**A target minimum direct gap among crystals of space group R-3 that contain oxygen**

One candidate at a time, r2SCAN calculations in VASP give the minimum direct gap of 11 crystals of space group R-3 that contain oxygen, until one reaches 4.9 eV within 0.2 eV. These calculations start from structures relaxed with another method, PBEsol.

For all candidates, the mean atomic mass is known beforehand:

```
candidate  mean atomic mass (u)
ScInO3                       42
La2TiZnO6                    49
CaCdC2O6                     27
Li8ZrO6                      16
BaNi2P2O8                    34
MgMnO3                       25
MgSiO3                       20
La2ZrZnO6                    53
IClO                         59
BaZrB2O6                     35
Al2O3                        20
```

Earlier results for crystals of space group R-3 that contain oxygen show that those with a higher mean atomic mass mostly have a smaller minimum direct gap. The search uses this to choose the next candidate. Calculation of IClO comes first and gives 1.7 eV. Since the value is below the target, a crystal with a lower mean atomic mass is chosen next. This is BaNi2P2O8, at 34 u, and it gives 3.1 eV. Too low. The next candidate, Al2O3, has a lower mean atomic mass of 20 u and gives 6.8 eV. The last two results define a straight line that meets the target at a mean atomic mass of about 27 u. The nearest remaining candidate, CaCdC2O6 at 27 u, yields 5.1 eV. That is within the tolerance, which ends the search with this crystal.